The task is to find the biaxial strain in the (001) plane at which the mean nearest-neighbour distance of AlGaO3 (Cm) reaches 1.8523 Å, to within 0.0010 Å. Calculations with MACE-MPA-0 in MACE are used to answer it. For this study, calculations are possible at -2, -1, 0, +1 and +2 % and at no other setting.

We began at 0 %, which gives 1.8412 Å. With the current result too low, the search moves to +2 %, because stretching a crystal usually moves its atoms apart. The new value is 1.8523 Å. That lies within tolerance, and no further runs are needed.